The aim is to find the biaxial strain in the (010) plane at which GaInS3 (Cmc2_1) has a strain normal to the plane of -0.8 %, within 0.1 %. Each run is a PET-OMat-S+D3(BJ) calculation in UPET 0.3.1. Only the settings -1.5, -0.75, +0.75 and +1.5 % are available for runs.

The first run, at -1.5 %, gives 1.2 %.

Value too high. The correction follows from the fact that a crystal that is stretched in a plane usually gets thinner across it, so +0.75 % is run next and gives -0.6 %.

Moving further the same way, to +1.5 %, gives -1.2 %.

+0.75 % and +1.5 % are adjacent and their results straddle -0.8 %. Neither is close enough. +0.75 % gives the smaller deviation, with -0.6 %. On a straight line, -0.8 % would be reached at about +1.00 %.

The table lists every run above in the order of execution.

| strain (%) | normal strain (%) |
|---|---|
| -1.5 | 1.2 |
| 0.75 | -0.6 |
| 1.5 | -1.2 |